Locating the biaxial strain in the (001) plane at which Cs2AgBiBr6 (Fm-3m) attains a target mean nearest-neighbour distance

We determine the biaxial strain in the (001) plane at which the mean nearest-neighbour distance of Cs2AgBiBr6 (Fm-3m) reaches 3.011 Å within 0.002 Å, using SCAN calculations in VASP. Calculations are available only at the following settings: -1.2, 0, +1.2 and +2.4 %.

An initial run at 0 % gives 3.038 Å.

It is known that stretching a crystal usually moves its atoms apart. As the value so far is too high, the search moves to -1.2 %, which gives 3.012 Å.

As this is within tolerance of the target value, no further runs are needed.